Search among crystals with the rock-salt structure for a target elastic constant C11

Search over 8 crystals with the rock-salt structure for an elastic constant C11 of 93 GPa, to within 10 GPa. Calculations: HSE06 in the unnamed code, one crystal at a time. Mean nearest-neighbour distance for each candidate, from earlier calculations:

```
candidate  mean nearest-neighbour distance (Å)
LaS                                      2.928
BaS                                      3.204
YS                                       2.752
CeS                                      2.794
HgS                                      2.754
TaN                                      2.190
ZnS                                      2.539
TaAs                                     2.608
```

Guide for the search: among crystals with the rock-salt structure, the mean nearest-neighbour distance and the elastic constant C11 have mostly moved in opposite directions in earlier results, a larger mean nearest-neighbour distance going with a lower elastic constant C11.

Began with TaAs and got 421 GPa. Going to a larger mean nearest-neighbour distance because the value is too high: BaS, mean nearest-neighbour distance 3.204 Å, result 96 GPa. This is the crystal sought (target 93 GPa). Search stopped after two runs.